Searching cadmium-doped crystals that contain nitrogen for a specified substitution energy

Which of 11 cadmium-doped crystals that contain nitrogen has a substitution energy of 0.815 eV, within 0.200 eV, is determined by calculating the substitution energy of one candidate at a time with MACE-MPA-0 in MACE 0.3.16.

Earlier calculations give the following values of distance to the site's neighbours for the candidates.

```
candidate   crystal structure                      defect  mean distance to neighbours (Å)
YAlIn2N4                   Pm  Cd-doped, cell of 32 atoms                            2.314
AlB2N3                  I-4m2  Cd-doped, cell of 30 atoms                            2.061
In2AsN                    R3m  Cd-doped, cell of 28 atoms                            2.435
Al2Ga2AsN3               P3m1  Cd-doped, cell of 32 atoms                            2.210
GaInSbN                   R3m  Cd-doped, cell of 28 atoms                            2.185
AlGa4N5                   R3m  Cd-doped, cell of 40 atoms                            2.165
Al2Ga3InN6               P3m1  Cd-doped, cell of 36 atoms                            2.234
Sc2GaN3                 P-3m1  Cd-doped, cell of 24 atoms                            2.316
AlN               zinc blende  Cd-doped, cell of 32 atoms                            2.184
Al3GaIn2N6               P3m1  Cd-doped, cell of 48 atoms                            2.184
Sc3In2N5                 C2/m  Cd-doped, cell of 30 atoms                            2.394
```

The selection relies on a trend seen in earlier results for cadmium-doped crystals that contain nitrogen: a larger distance to the site's neighbours mostly accompanies a lower substitution energy.

Cd-doped In2AsN is calculated first. Its substitution energy is 0.309 eV. This is below the target, so a crystal with a smaller distance to the site's neighbours is taken next: Cd-doped Sc3In2N5, with a distance to the site's neighbours of 2.394 Å. It gives 0.767 eV. This lies within the tolerance, which identifies this crystal as the one sought.